Question: at which strain along [0001] under uniaxial stress does the uniaxial stress of Si9Ge5 (R3m) reach 2.4 GPa, within 0.2 GPa? Calculations with Tersoff in LAMMPS 22 Jul 2025 are used to find out. Runs can be done only at -1.5, -0.75, +0.75 and +1.5 %.

Starting at -0.75 %, the calculation gives -1.2 GPa. So far the value is too low. Known from physics: more stretching needs more tensile stress. Next run uses +0.75 % and gives 1.2 GPa. Drawing a straight line through the two latest results points to roughly +1.50 %. At +1.5 %, the nearest setting, the value is 2.4 GPa. This meets the target of 2.4 GPa. Search ends.